The pressure at which the lattice parameter c of Ca2ZrHfS6 (R3) reaches 17.32 Å, within 0.03 Å, is sought. It is determined by calculations with PBE in GPAW. The available settings are restricted to 0, 2, 4 and 8 GPa.

Starting at 0 GPa, the calculation yields 17.92 Å. So far the value is too high. It is known that pressure usually shortens the lattice parameters, and the search is therefore moved to 2 GPa, where 17.75 Å results. From a straight line through the two latest points, the target is expected at about 7.1 GPa. A run at 8 GPa, the nearest possible setting, gives 17.32 Å. The tolerance is met, and no further runs are needed. In all, three runs were made.

The calculations referred to above are collected in the table that follows, listed in sequence.

```
pressure (GPa)	c (Å)
0	17.92
2	17.75
8	17.32
```